**A prescribed minimum direct gap for TiFe2Sn (Heusler) and the biaxial strain in the (001) plane required to reach it**

Calculations with r2SCAN, performed with VASP, are used to establish at which biaxial strain in the (001) plane the minimum direct gap of TiFe2Sn (Heusler) comes to 0.377 eV within 0.008 eV. The settings open to calculation are restricted to -2.4, -1.6, -0.8 and 0 %.

A value of 0.399 eV results from the first run, at 0 %. The first run was made at the outermost setting available, and the value it gave lies above the target. Only settings on one side therefore remain, and the next run is made at -0.8 %, which gives 0.358 eV. The search ends without a setting that satisfies the tolerance. The target of 0.377 eV is enclosed by the results for -0.8 % and 0 %, two neighbouring settings, and the smaller deviation is found at -0.8 %, where the value is 0.358 eV. Linear interpolation places the target at about -0.43 %.